At which pressure does the lattice parameter a of H2C5S2BrN2 (P2_1/c) reach 10.833 Å, within 0.003 Å? I answer this question with calculations using rVV10 in the unnamed code. Calculations are available only at the following settings: 0, 1, 2, 3 and 4 GPa.

The run at 0 GPa, with which I began, gives 11.367 Å. It is known that pressure usually shortens the lattice parameters. With the current value too high, this points me towards 2 GPa, where the result is 10.831 Å. With this result inside the tolerance, no further runs are needed. The search took two runs.